Search for the pressure that gives InCuAu2Sn4 (Pmn2_1) a target density

At which pressure does InCuAu2Sn4 (Pmn2_1) have a density of 9.54 g/cm³? A deviation of up to 0.01 g/cm³ is accepted. The search uses PBEsol calculations run in VASP. The set of accessible settings is limited to 0, 0.5, 1 and 1.5 GPa.

A first run at 0 GPa gives 9.47 g/cm³. The last result was too low. It follows from physics that pressure raises the density. The search accordingly proceeds to 0.5 GPa. The run gives 9.54 g/cm³. The tolerance is met. The search concludes with two runs in total.